This search identifies, among 11 films that contain oxygen, a crystal whose electron affinity equals 3.499 eV within 0.100 eV, calculating one candidate at a time (r2SCAN, VASP 6.6.1). Previously calculated band gaps of the candidates are given below.

```
candidate          crystal structure    film  band gap (eV)
In2O3(001)                      C2/m  19.8 Å            1.3
Mg3Zn2CdO6(10-10)               P31m   5.0 Å            2.5
CeO2(111)                   fluorite   6.3 Å            2.1
Y2Si2O7(010)                  P2_1/c  10.8 Å            4.8
ZnSnO3(0001)                     R-3  14.0 Å            2.5
Zn2SnO4(010)                    Pbam   9.7 Å            2.1
LaTaO4(010)                     P2/c  11.3 Å            4.4
ScInO3(0001)                     R-3  19.1 Å            3.5
NbVO4(110)                    I4_1md   7.0 Å            0.5
CsClO4(001)                    F-43m  12.1 Å            6.3
SiGeO4(100)                     Cmmm  15.3 Å            3.6
```

Earlier results for films that contain oxygen show that a larger band gap mostly goes with a smaller electron affinity, which guides the choice.

First, Y2Si2O7(010) is calculated: 1.920 eV.

Since the value lies below the target, we turn to Mg3Zn2CdO6(10-10), whose band gap is smaller at 2.5 eV. It gives 3.567 eV.

With this result, the crystal matching 3.499 eV is found.